We seek the biaxial strain in the (010) plane at which Sn2Te3S (Cm) attains a density of 6.25 g/cm³ to within 0.01 g/cm³, determining it through rev-vdW-DF2 calculations in VASP 6.6.1. Calculations are available only at -3, -1.5, 0, +1.5 and +3 %, so the answer has to be drawn from these settings.

The opening run is made at -3 % and returns 6.29 g/cm³. The result so far was too high, and since stretching a crystal usually lowers its density, the next run used 0 %, which gave 6.15 g/cm³. A straight line through the last two runs reaches the target at about -2.1 %, and the nearest available setting, -1.5 %, gives 6.23 g/cm³. The search ended without a suitable setting. The target of 6.25 g/cm³ lies between the results for -3 % and -1.5 %, which are neighbours among the available settings, but neither falls within the tolerance. The closer of the two is -1.5 %, with 6.23 g/cm³, and a straight line between the two results reaches the target at about -2.0 %.

The following table gathers all of the runs just described, kept in their original sequence.

| strain (%) | density (g/cm³) |
|---|---|
| -3 | 6.29 |
| 0 | 6.15 |
| -1.5 | 6.23 |